**Finding a crystal with a set effective electron mass among crystals that contain bismuth**

For 10 crystals that contain bismuth, PBEsol+D3(BJ) calculations in GPAW determine the effective electron mass one crystal at a time until one matches 1.726 mₑ within 0.030 mₑ. All structures use geometries that r2SCAN+D3(BJ) relaxed beforehand. Earlier calculations supply these values of the minimum direct gap for the candidates:

```
candidate           minimum direct gap (eV)
CuBiSCl2 (Cmcm)                         0.4
BiTeI (P3m1)                            1.2
AgBiSCl2 (Cmcm)                         0.9
Mg3Bi2S2Cl8 (C2/m)                      2.0
Bi3SbTe4S2 (Cm)                         0.3
Zn3Bi2S2Cl8 (C2/m)                      2.7
Cd3Bi2S2Cl8 (C2/m)                      2.7
Hg3Bi2S2Cl8 (C2/m)                      3.0
LiBiSCl2 (Cmcm)                         2.3
Bi2Se3 (R-3m)                           0.3
```

This trend holds for crystals that contain bismuth in earlier results: as the minimum direct gap gets larger, the effective electron mass mostly gets larger. It guides which candidate comes next. First, we calculate Mg3Bi2S2Cl8 and obtain 0.934 mₑ. To raise the value, the next candidate is Zn3Bi2S2Cl8, with a larger minimum direct gap of 2.7 eV. It gives 0.701 mₑ. With Zn3Bi2S2Cl8, the value moves away from the target, which shows that the minimum direct gap is not the only factor at work. To raise the value, the next candidate is Hg3Bi2S2Cl8, with a larger minimum direct gap of 3.0 eV. It gives 1.730 mₑ. The result falls within the tolerance of the target, so this crystal is the one sought, found after three runs.